Among 9 crystals of three elements, we seek one with a density of 4.3 g/cm³ (within 0.2 g/cm³). Candidates are calculated singly, with PET-OMat-S in UPET, until one meets this.

The mean atomic mass is already known for every candidate and is listed in the table below.

```
candidate                 mean atomic mass (u)
MoSe2O9 (P-3m1)                          33.16
CrCo10W (Cm)                             68.76
ZrVHg (I4mm)                            114.25
La2SO2 (P-3m1)                           68.38
HfSiO4 (P2)                              45.10
Zr4Sb5P3 (Pm)                            88.88
KMgF3 (cubic perovskite)                 24.08
VCo6Ge6 (P6/mmm)                         64.64
Mn2FeCo (F-43m)                          56.16
```

For crystals of three elements, previous results indicate that the density is mostly higher where the mean atomic mass is higher. The search makes use of this when choosing the next crystal. The search begins with Mn2FeCo, for which the calculation gives 8.3 g/cm³. That is too high, so the next candidate is a crystal with a lower mean atomic mass: MoSe2O9, whose mean atomic mass is 33.16 u. It gives 4.4 g/cm³. The result fits the target, so this is the crystal in question. In all, two runs were made.